Locating the strain along [001] under uniaxial stress at which TaO2F (P4/mmm) reaches a target mean nearest-neighbour distance

Calculations with PBE in CP2K 2026.2 determine at which strain along [001] under uniaxial stress the mean nearest-neighbour distance of TaO2F (P4/mmm) comes to 1.9455 Å within 0.0008 Å. The available settings are limited to -3.6, -2.4, -1.2 and 0 %.

The search begins at 0 %, which gives 1.9561 Å. So far the result is too high. From physics, stretching a crystal usually moves its atoms apart. This points to -1.2 %, and the run gives 1.9506 Å. From a straight line through the two most recent runs, the target lies at roughly -2.3 %. At -2.4 %, the closest available setting, we find 1.9452 Å. The search ends at -2.4 %, which gives 1.9452 Å and thus meets the target.